### Search among films with (11-20) faces for a specified ionisation energy

The aim was to find which of 11 films with (11-20) faces has an ionisation energy of 5.37 eV to within 0.09 eV. Candidates were calculated one after another with VASP at the HSE03 level. Prior to these calculations, all structures were relaxed at the PBEsol level.

Earlier calculations provide the band gap for every candidate. These values are given below.

| candidate | crystal structure | film | band gap (eV) |
|---|---|---|---|
| Be3CdSeS3(11-20) | R3m | 7.2 Å | 3.053 |
| Mg2BrCl3(11-20) | P-6m2 | 10.8 Å | 4.000 |
| CdHgSeS(11-20) | R3m | 6.4 Å | 1.813 |
| BN(11-20) | wurtzite | 5.1 Å | 5.099 |
| CdZnS2(11-20) | P3m1 | 5.9 Å | 3.191 |
| SrCaAl4Si4(11-20) | – | 8 Å, Ca at the surface | 0.825 |
| In3AsP2(11-20) | P3m1 | 10.5 Å | 1.408 |
| GaBAs2(11-20) | R3m | 7.4 Å | 1.093 |
| Si2Ge(11-20) | P3m1 | 5.9 Å, H-capped | 1.996 |
| AlBN2(11-20) | – | 7 Å, Al at the surface | 3.026 |
| BeSiP2(11-20) | – | 11 Å, P at the surface | 0.609 |

Candidates were selected with the help of earlier results for films with (11-20) faces, which show that a larger band gap mostly coincides with a higher ionisation energy. Initially, CdHgSeS(11-20) was calculated, and its ionisation energy was found to be 6.00 eV. Since the value exceeded the target, SrCaAl4Si4(11-20), with a smaller band gap of 0.825 eV, was calculated next, yielding 4.16 eV. According to a linear estimate, the target corresponded to a band gap of about 1.475 eV. The next candidate was In3AsP2(11-20) (1.408 eV), which gave 5.38 eV. This crystal matches the target of 5.37 eV within the tolerance and was accordingly taken as the result of the search.